This entry determines the biaxial strain in the (0001) plane at which the volume per atom of Cd2I3Cl (R-3m) reaches 33.754 Å³, within 0.070 Å³, using PBE+D3(BJ) calculations in VASP 6.6.1. The data cover the settings -0.8, 0, +0.8 and +1.6 % and no others.

A first calculation at 0 % returns 33.542 Å³. So far the result is too low, and stretching a crystal usually gives it more volume. The search therefore moves to +1.6 %, which gives 34.191 Å³. Drawing a straight line through the two latest results puts the target near +0.52 %. At +0.8 %, the nearest setting, the result is 33.869 Å³. Between 0 % and +0.8 %, which are neighbours among the available settings, the result passes through 33.754 Å³, yet neither run lands within the tolerance. The search ends with +0.8 % as the closest, at 33.869 Å³. Interpolating linearly gives about +0.52 %.

The runs described above are listed below in the order in which they were made.

| strain (%) | volume per atom (Å³) |
|---|---|
| 0 | 33.542 |
| 1.6 | 34.191 |
| 0.8 | 33.869 |